Which of 13 crystals that contain platinum has a density of 22.26 g/cm³, within 0.30 g/cm³? We answer this by calculating the density of one candidate after another with PBEsol in VASP 6.6.1.

For each candidate, the mean atomic mass is available in advance, as listed below.

| candidate | structure | mean atomic mass (u) |
|---|---|---|
| Al5Ni2Pt2Ir | Cm | 83 |
| PtIr3 | P6_3/mmc | 193 |
| Mn2Pd5Pt | P4/mmm | 105 |
| MnFeNiPt | Cmmm | 91 |
| Fe6NiPt | P4/mmm | 74 |
| PtRu3 | R-3m | 125 |
| PtTe2 | Pa-3 | 150 |
| Al4Pt3Rh | R3 | 100 |
| Al3Pt | Cu3Au type | 69 |
| Al2NiPt5 | I4/mmm | 136 |
| V2CoPtSi4 | Pm | 59 |
| AgPtRu2 | P3m1 | 126 |
| TiCo3Pt3Mo | P-4m2 | 113 |

Earlier results for crystals that contain platinum show that those with a higher mean atomic mass mostly have a higher density. This guides the choice of candidates.

1. We start with Al3Pt, which gives 7.72 g/cm³.
2. Being below the target, the result calls for a higher mean atomic mass. The next candidate, PtIr3 at 193 u, gives 22.27 g/cm³.

The search is thus complete after two runs, with this crystal as the result.